Among crystals of space group R-3m that contain tin, a crystal with the wanted density of states near the Fermi level

This section searches 8 crystals of space group R-3m that contain tin for one whose density of states near the Fermi level is 0.401 states/eV per atom, within 0.030 states/eV per atom. Each candidate is calculated in turn with PBEsol in SIESTA. Before these calculations, the structures were relaxed with PBE. The mean atomic mass of each candidate is already known and is listed below.

| candidate | mean atomic mass (u) |
|---|---|
| AgAuPdSn | 132.5 |
| Pd3GeSn2 | 104.9 |
| Mn2CdFe4Sn | 70.5 |
| Ag3Pd3Sn2 | 110.0 |
| Cu3Pd3Sn2 | 93.4 |
| Ni4CuAgSn2 | 80.5 |
| Co3Pd3Sn2 | 91.7 |
| Au3Pd3Sn2 | 143.4 |

Since earlier results for crystals of space group R-3m that contain tin show that those with a higher mean atomic mass mostly have a lower density of states near the Fermi level, the mean atomic mass of each candidate offered a guide to where its density of states near the Fermi level would lie.

Starting with Co3Pd3Sn2, the calculation gives 1.202 states/eV per atom. This is above the target, and Au3Pd3Sn2 is chosen next for its higher mean atomic mass of 143.4 u. It yields 0.403 states/eV per atom. With this, the search has found the crystal it was looking for after two runs.